# Finding the pressure at which GaAs (wurtzite) reaches a chosen volume per atom

This section shows how the pressure needed for a volume per atom of 22.56 Å³ in GaAs (wurtzite) can be found by calculation. We accept a deviation of 0.03 Å³ and use bond-order in LAMMPS 22 Jul 2025. In the present case, a calculation can be run at 0, 0.5, 1 and 2 GPa only.

At 0 GPa, the calculated value is 22.71 Å³. Our result is too high, and we use what is known to decide the next step. As pressure lowers the volume per atom, the appropriate setting is 0.5 GPa. With it we obtain 22.57 Å³. The value agrees with the target of 22.56 Å³ within the tolerance, which concludes the search after two runs.